**Finding the biaxial strain in the (001) plane that gives Al5AsP4 (I-4) a chosen maximum zone-centre phonon frequency without LO shift**

We seek the biaxial strain in the (001) plane at which Al5AsP4 (I-4) has a maximum zone-centre phonon frequency without LO shift of 429.6 cm⁻¹, to within 1.0 cm⁻¹, and we use PBEsol in VASP to find it. The calculations cover only the settings -3, -2, -1 and 0 %.

We begin at -3 % and obtain 451.8 cm⁻¹. With the first run at the outermost setting and its value too high, all remaining settings lie on a single side. The calculation therefore continues with -1 %, which yields 437.4 cm⁻¹. Drawing a straight line through the last two results, we expect the target at about +0.1 %. The nearest setting we can use is 0 %, which yields 430.3 cm⁻¹. The result is close enough to the target of 429.6 cm⁻¹, so no further run is needed.